The aim is a density of 7.17 g/cm³ for Nb3WO8 (C2/m), with a tolerance of 0.01 g/cm³. The required strain along [010] under uniaxial stress is located by a series of PBEsol calculations in VASP 6.6.1. The settings considered here are restricted to -1.5, -0.75, 0, +0.75 and +1.5 %.

The search is begun at 0 %, where 7.12 g/cm³ is found.

It is known that stretching a crystal usually lowers its density. With the current value too low, the calculation was therefore repeated at -0.75 %, which yielded 7.14 g/cm³.

A straight line through the last two runs reaches the target at about -1.88 %. The nearest available setting, -1.5 %, gives 7.17 g/cm³.

The target is thus reached within the tolerance, and the search was completed after three runs.